Problem: 12 crystals of four elements are candidates for a band gap of 4.46 eV, within 0.30 eV. We calculate them one by one with GLLB-SC in GPAW. A separate method, r2SCAN, was used to relax the structures first. The mean atomic mass of each candidate is already known:

```
candidate           mean atomic mass (u)
Li2TaNbO6 (R3)                        38
MgCd3HgSe5 (Cm)                       96
Zn6Te3Se2S (P3m1)                     80
Cs2NaYCl6 (Fm-3m)                     59
Zn2GeSnO6 (R3)                        42
BaCdSbF (P4/nmm)                      98
NaLiMg2F6 (Amm2)                      19
Zn2GaIn3O8 (R-3m)                     48
HfSnTe2Se2 (C2)                      118
ScGe3H3O6 (R3m)                       28
MgZnHgS3 (P3m1)                       64
Ca2ZrSnS6 (P2_1/c)                    48
```

For crystals of four elements, earlier results show that those with a higher mean atomic mass mostly have a smaller band gap, so the choice follows mean atomic mass. First, HfSnTe2Se2. Its band gap comes out as 1.06 eV. To bring the value up, we choose a lower mean atomic mass. MgCd3HgSe5 has 96 u and gives 1.35 eV. Since the value is too low, MgZnHgS3 follows, its mean atomic mass being lower at 64 u. It yields 1.95 eV. Too low, so the next pick has a lower mean atomic mass: Zn2GaIn3O8, 48 u, giving 3.25 eV. This is too low, so a crystal with a lower mean atomic mass comes next: Li2TaNbO6, with a mean atomic mass of 38 u. It gives 6.15 eV. A linear estimate places the target at about 44 u in mean atomic mass. Of the remaining crystals, Zn2GeSnO6 (42 u) is nearest. Result: 3.83 eV. The results so far and the rule guiding the search place the mean atomic mass of the wanted crystal between 38 u and 42 u. No untried candidate lies in this range, so the search ends without a match. The closest result was that of Zn2GeSnO6, at 3.83 eV.